**Screening crystals of space group P-3m1 that contain platinum for a given density**

The density of 10 crystals of space group P-3m1 that contain platinum is calculated one candidate after another with MACE-MPA-0 in MACE, until one is within 0.200 g/cm³ of 15.372 g/cm³. Known values of mean atomic mass for each candidate are given in the table.

```
candidate  mean atomic mass (u)
PtRu5                    116.74
Pt2Ru3                   138.67
HgPt2S3                  114.49
FePtSe2                  102.22
Co3Pt2                   113.39
Cu2Pt3                   142.47
Fe5Pt                     79.05
CuPtS2                    80.69
PtRu                     148.07
Cu5Pt                     85.47
```

For crystals of space group P-3m1 that contain platinum, earlier results indicate that the density is mostly higher when the mean atomic mass is higher. This rule guided the next choice. The first candidate is Cu5Pt, with a density of 11.029 g/cm³. The value is below the target, and PtRu5, with a higher mean atomic mass of 116.74 u, is tried next. It gives 13.560 g/cm³. From the last two results, a linear estimate gives roughly 139.13 u for the mean atomic mass. The candidate left that comes nearest is Pt2Ru3 (138.67 u). It gives 13.772 g/cm³. Since the value is too low, the next candidate should have a higher mean atomic mass. PtRu (148.07 u) is chosen and gives 16.629 g/cm³. A straight line through the last two results puts the target at a mean atomic mass of about 143.93 u. Of the crystals left, Cu2Pt3 comes nearest, at 142.47 u, and gives 15.399 g/cm³. The result matches the target of 15.372 g/cm³, so this is the crystal sought. The search took five runs.